Tuning the density of HfB2 (P6/mmm) through the share of Hf replaced by Al

The task was to set the share of Hf replaced by Al so that HfB2 (P6/mmm) had a density of 5.554 g/cm³, within 0.400 g/cm³. Calculations with PET-OMAD-S in UPET answered it. We could run the calculations at 0, 25, 50, 75 and 100 % and at no other settings.

First we tried 0 %. That gave 11.352 g/cm³. The first run sat at the edge of the available settings, and its value came out too high. That left one side to search. 50 % came next and gave 7.506 g/cm³. A straight line through the last two runs reached the target at about 75 %. The nearest available setting was 75 %. It gave 5.416 g/cm³. That met the tolerance. The search was over after three runs.